We looked for the pressure that brings the density of MoTe2 (2H-MoS2 type) to 8.18 g/cm³, with a tolerance of 0.06 g/cm³, using PBE+D3(BJ) in the unnamed code. The calculations could be done at -2, -1, 0, 0.9, 4.5, 7.5, 9, 15, 22.5 and 30 GPa only.

The run at 0 GPa comes out at 8.04 g/cm³. Our current value is too low. From physics we expect that pressure raises the density. Following that, we chose 7.5 GPa, and it gave 8.97 g/cm³.

From a straight line through the last two runs we expect the target at about 1.13 GPa. The nearest setting is 0.9 GPa, giving 8.19 g/cm³. That is within the tolerance, so the search stops here.